Among 11 crystals of space group P3m1 that contain nickel, one with a degree of spin polarisation near the Fermi level of 50.25 % is sought. The tolerance is 2.00 %. Candidates are calculated one after another with WC in FLEUR MaX-R8.1. The crystal structures had been relaxed with PBEsol before these calculations. The candidates and their known mean atomic mass are listed below.

| candidate | mean atomic mass (u) |
|---|---|
| FeCoNi | 58 |
| Co8NiRu | 63 |
| Al3CoNiRh | 50 |
| NiAg | 83 |
| CoNiPt2 | 127 |
| FeCo8Ni | 59 |
| Co2Ni3Pd | 67 |
| CoNiPt | 104 |
| Co2NiCu2 | 61 |
| NiCu | 61 |
| CoNiRu | 73 |

The choice of candidates is guided by earlier results. For crystals of space group P3m1 that contain nickel, those with a higher mean atomic mass mostly have a higher degree of spin polarisation near the Fermi level.

NiCu is calculated first. It gives 60.35 %. This result is too high. A crystal with a lower mean atomic mass is therefore next. This is Al3CoNiRh, with a mean atomic mass of 50 u. It gives 3.29 %. A linear estimate from the last two results gives a mean atomic mass of about 59 u. The closest remaining candidate is FeCo8Ni, with 59 u. Its result is 49.32 %. The tolerance is met. The search ends after three runs.